It is to be determined which of 15 crystals of space group P4/mmm reaches a minimum direct gap of 4.892 eV, with a tolerance of 0.070 eV. The calculations are run one candidate at a time in GPAW 26.7.0, with WC. The calculations were done on structures that had previously been relaxed with PBE. The candidates are listed with their known mean atomic mass.

\begin{tabular}{lr}
\hline
candidate & mean atomic mass (u) \\
\hline
Sr2HfPbO6 & 65.7 \\
HfAl2GeO6 & 40.1 \\
LaYAl2O6 & 37.8 \\
Sr2ZrHfO6 & 54.1 \\
TiSnPb2O6 & 67.7 \\
Ba2HfTiO6 & 59.7 \\
LaAl2BiO6 & 49.8 \\
ZrHfSn2O6 & 60.3 \\
HfSnPb2O6 & 80.8 \\
K2NaScF6 & 26.0 \\
Ca2ZrHfO6 & 44.6 \\
HfAl2SnO6 & 44.7 \\
NaLiBr2 & 47.4 \\
HfAl2PbO6 & 53.6 \\
BaSrZr2O6 & 50.3 \\
\hline
\end{tabular}

Earlier results for crystals of space group P4/mmm show that those with a higher mean atomic mass mostly have a smaller minimum direct gap. This was used to guide the choice of candidates. HfSnPb2O6 is calculated first, and its minimum direct gap comes out as 2.328 eV. Since the value is too low, a lower mean atomic mass is looked for. Ca2ZrHfO6 (44.6 u) is chosen and gives 3.465 eV. With the result below the target, K2NaScF6 is calculated next, as its mean atomic mass of 26.0 u is lower. This yields 4.941 eV. This crystal matches the target of 4.892 eV within the tolerance and is taken as the result of the search.